This memo records a search for the share of Pt replaced by Pd at which Pt2Ge (P-62m) reaches a formation energy of -0.4970 eV/atom, give or take 0.0060 eV/atom. All runs use PBE in GPAW. My runs are limited to 0, 33.3, 66.7, 83.3 and 100 %.

At 83.3 % the result is -0.5127 eV/atom. That is too low, and one run does not tell me which direction to go, so I tried 33.3 % next. It gives -0.4412 eV/atom. A straight line through the last two runs reaches the target at about 72 %. The nearest available setting is 66.7 %, which gives -0.4973 eV/atom. This value is acceptable, and I stopped the search.